We searched for the biaxial strain in the (0001) plane at which Cu (hcp) had a Fermi velocity of 9.938 ×10⁵ m/s, allowing a deviation of 0.004 ×10⁵ m/s. All runs used PBE+D3(BJ) in Quantum ESPRESSO. We restricted ourselves to -1.6, -0.8, 0, +0.8 and +1.6 %, because no calculations could be carried out at any other setting.

The first run, at 0 %, gave 9.971 ×10⁵ m/s. Too high. One run did not tell us the direction, so we made a second one at -0.8 % and got 10.012 ×10⁵ m/s. A linear estimate from the last two runs put the target near +0.64 %. We used +0.8 %, the closest setting we could take, and obtained 9.946 ×10⁵ m/s. We had moved the right way but not far enough. The next run, further on at +1.6 %, gave 9.937 ×10⁵ m/s. This met the target of 9.938 ×10⁵ m/s within the tolerance, so we stopped. Interpolating between the runs, we estimated that exactly 9.938 ×10⁵ m/s would be reached at about +1.511 %.

The following table summarizes each run described above, from the first to the last.

```
strain (%)  mean Fermi velocity (×10⁵ m/s)
0                                    9.971
-0.8                                10.012
0.8                                  9.946
1.6                                  9.937
```